For Ba3In2O6 (I4/mmm), the strain along [001] under uniaxial stress was sought at which the transverse strain equalled -0.291 % to within 0.060 %. The transverse strain was calculated with PBEsol using VASP 6.6.1. Only the settings -2.4, -1.2, +1.2 and +2.4 % were accessible to the calculations.

The initial setting was -2.4 %, for which 0.595 % was obtained. The current value was too high, and because a crystal that is stretched in one direction usually shrinks across it, the search turned to the side this implied. At +1.2 % the result was -0.279 %. As this was within the tolerance, the search stopped at that point.